The biaxial strain in the (001) plane at which the mean nearest-neighbour distance of LiNbSO2 (Cc) reaches 2.020 Å within 0.001 Å is sought. It is determined by SevenNet-0 calculations with SevenNet. Only 0, +0.75, +1.5 and +2.25 % are supported as settings for new runs.

The calculation at 0 % yields 2.005 Å. It is known that stretching a crystal usually moves its atoms apart. With the current value too low, +0.75 % was therefore chosen next, and 2.013 Å was obtained. A straight line through the last two runs reaches the target at about +1.41 %. The nearest available setting is +1.5 %, which gives 2.020 Å. This result lies within the tolerance of the target value, so no further runs were made.